Selecting one of the crystals that contain ruthenium by its mean nearest-neighbour distance

Our task is to find, among 13 crystals that contain ruthenium, a crystal whose mean nearest-neighbour distance equals 2.4097 Å within 0.0200 Å. Calculations with LAK in VASP 6.6.1 are carried out for one candidate at a time. For all candidates, the mean atomic mass is known in advance. The values are as follows.

\begin{tabular}{lr}
\hline
candidate & mean atomic mass (u) \\
\hline
TaRuP (half-Heusler) & 104.3 \\
Ba2RuSnO6 (P4/mmm) & 59.0 \\
RuSe2 (rutile) & 86.3 \\
NiRuSi4 (P4/mmm) & 45.4 \\
Nb3Ru2C2N3 (Amm2) & 54.7 \\
PtRu3 (Cu3Au type) & 124.6 \\
Ru4BiP (P4mm) & 107.4 \\
Ru4AsP (P4mm) & 85.0 \\
BaRuO3 (cubic perovskite) & 57.3 \\
Ta2Ni3Ru3 (Pmmm) & 105.1 \\
TiRu (CsCl type) & 74.5 \\
Ru4SiPb3 (R3) & 131.7 \\
TaRu3 (Cu3Au type) & 121.0 \\
\hline
\end{tabular}

The choice is guided by a tendency seen in earlier results for crystals that contain ruthenium: a higher mean atomic mass mostly goes with a larger mean nearest-neighbour distance.

We begin with BaRuO3, for which the calculation gives 2.2128 Å.

This is too low, so a crystal with a higher mean atomic mass is taken next: Ru4AsP, with a mean atomic mass of 85.0 u. It gives 2.3138 Å.

Assuming a straight-line relation between the last two results, we arrive at a mean atomic mass of about 111.3 u. Taking Ru4BiP, at 107.4 u the nearest remaining, we find 2.4083 Å.

This meets the requirement, and the search is complete after three runs.